Which of 15 crystals of three elements has a maximum zone-centre phonon frequency without LO shift of 340.3 cm⁻¹, within 20.0 cm⁻¹? I calculate the maximum zone-centre phonon frequency without LO shift with PBE in the unnamed plane-wave code, one candidate at a time. For each candidate, the volume per atom is available from earlier calculations:

```
candidate         volume per atom (Å³)
NbSn2O6 (P-3m1)                   11.3
Sc2CO (P-6m2)                     14.1
Mn2HgSi (P4/mmm)                  14.2
TiCo2Pd (P4mm)                    13.3
VSiC2 (P3m1)                      11.0
In3BN4 (Cmc2_1)                   12.7
Zn5Te2S3 (R3m)                    23.8
CrFeO3 (R-3)                      10.0
ScAlO3 (R32)                      10.3
CoSbO3 (P4mm)                     11.5
HfWO4 (P-1)                       11.2
NiCu2Ag (F-43m)                   13.2
Ga3InSb4 (R3m)                    31.6
Mg2As2O7 (C2/m)                   12.3
CoWSi2 (P4/mmm)                   12.7
```

For crystals of three elements, a larger volume per atom has mostly gone with a lower maximum zone-centre phonon frequency without LO shift in earlier results, and this guided my choice.

Starting with Mg2As2O7, I obtain a maximum zone-centre phonon frequency without LO shift of 931.8 cm⁻¹. The result is too high. I move to a larger volume per atom and try Zn5Te2S3 (23.8 Å³), which gives 315.1 cm⁻¹. Too low, so next comes Mn2HgSi with a smaller volume per atom of 14.2 Å³, giving 339.5 cm⁻¹. This is the crystal I was looking for.